A crystal is sought among 9 films that contain vanadium whose density of states near the Fermi level lies within 0.010 states/eV per atom of 0.384 states/eV per atom. The candidates are calculated in turn with PBE, run in Quantum ESPRESSO.

Earlier calculations give the following values of mean nearest-neighbour distance for the candidates.

```
candidate        crystal structure                    film  mean nearest-neighbour distance (Å)
VSi(010)                      Amm2                   7.5 Å                                2.471
Ti2V3O10(001)                    –  7 Å, Ti at the surface                                1.852
Ta2VC3(001)                   Immm                  14.0 Å                                2.135
VAl(110)                    P4/mmm                   3.8 Å                                2.591
VMnN(110)                   I4_1md                   5.6 Å                                1.858
YVSi2(010)                  Pmc2_1                  16.1 Å                                2.535
VMo2N3(101)                      –   8 Å, V at the surface                                1.924
V2B3(001)                     Cmcm                   7.5 Å                                1.924
Nb3VC2N2(11-20)              P-6m2                   5.4 Å                                2.047
```

For films that contain vanadium, earlier results indicate that a larger mean nearest-neighbour distance mostly goes with a higher density of states near the Fermi level. The search uses this relation.

For VMnN(110), chosen first, the result is 0.856 states/eV per atom.

This is too high, so a crystal with a smaller mean nearest-neighbour distance is taken next: Ti2V3O10(001), with 1.852 Å. It gives 0.383 states/eV per atom.

The search ends here after two runs: this crystal meets the target.